## Worked example: which biaxial strain in the (001) plane yields the wanted strain normal to the plane for FeAs (Pnma)

We want the biaxial strain in the (001) plane at which FeAs (Pnma) has a strain normal to the plane of 0.714 %. A deviation of up to 0.100 % is acceptable. The calculations use MACE-MPA-0 in MACE 0.3.16. Only the settings -1.6, -0.8, +0.8 and +1.6 % are available for the calculations.

A first calculation at +0.8 % yields -0.398 %. Physics helps here: a crystal that is stretched in a plane usually gets thinner across it. The current value is too low. So we move to -0.8 %. Its result is 0.433 %. From the last two points, a straight line predicts the target at roughly -1.34 %. We choose -1.6 %, which is closest. The result is 0.931 %. The results for -1.6 % and -0.8 % lie on either side of 0.714 %. These two settings are neighbours. Neither is within the tolerance. We therefore keep -1.6 %, whose result is 0.931 %. The target would be reached at about -1.25 % on a straight line between them.